Searching among crystals of space group P-1 for a crystal with a target density

The task is to find, among 11 crystals of space group P-1, one with a density of 2.87 g/cm³ ± 0.10 g/cm³. Candidates are calculated one after another with r2SCAN in VASP 6.6.1.

The mean atomic mass of each candidate is already known and is listed below.

```
candidate    mean atomic mass (u)
Ba4Zr3HfS12                 69.31
Al2PO5                      20.62
Ca4HfN4                     43.87
Zr7P4O8                     46.87
LaB2BrO4                    38.05
TiTa8NbMo2                 148.36
Zr7N4O8                     43.29
Zr7As4O8                    56.12
SrC2                        37.21
NaP3H2O9                    17.46
Zn2PHS5                     35.89
```

Among crystals of space group P-1, a higher mean atomic mass has mostly gone together with a higher density in earlier results. The search uses this as a guide.

The first run is for Zr7P4O8 and gives 4.82 g/cm³. The result lies above the target, which points to a lower mean atomic mass. The next candidate is Al2PO5, with 20.62 u, and it gives 3.52 g/cm³. The value is too high. We move to a lower mean atomic mass and take NaP3H2O9 (17.46 u), which gives 2.86 g/cm³. The deviation is within the tolerance. The crystal sought has therefore been found after three runs.